Which of 11 crystals that contain magnesium has a minimum direct gap of 4.454 eV, within 0.200 eV? To find out, we calculate the minimum direct gap of one candidate after another with HSE06 in VASP 6.6.1. These calculations start from structures that had previously been relaxed with PBE. To guide the choice, the table below gives the known mean atomic mass of every candidate.

| candidate | mean atomic mass (u) |
|---|---|
| Mg2HfSiO6 (R3) | 35 |
| Y2MgSe4 (spinel) | 74 |
| SrMgCl4 (P4/mmm) | 42 |
| MgZn2Te2Se (P3m1) | 82 |
| CsMgI3 (P6_3/mmc) | 108 |
| MgZn3HgTe5 (R3m) | 106 |
| Mg2ZnCdO4 (P3m1) | 36 |
| MgZn3F8 (Immm) | 31 |
| Mg2AsCl (R3m) | 40 |
| Mg3ZnSe4 (Cmmm) | 57 |
| Mg2HfGeO6 (R3) | 40 |

For crystals that contain magnesium, previous results indicate that the minimum direct gap is mostly smaller where the mean atomic mass is higher. This trend is used to choose candidates.

A first calculation, for Mg2HfSiO6, yields 6.554 eV. That is above the target, so we choose Mg3ZnSe4, whose mean atomic mass of 57 u is higher. It gives 1.569 eV. From a linear estimate through the last two results, the target lies near a mean atomic mass of 44 u. The closest remaining candidate is SrMgCl4, at 42 u, which gives 4.467 eV. This is the crystal that was looked for, so the search ends here.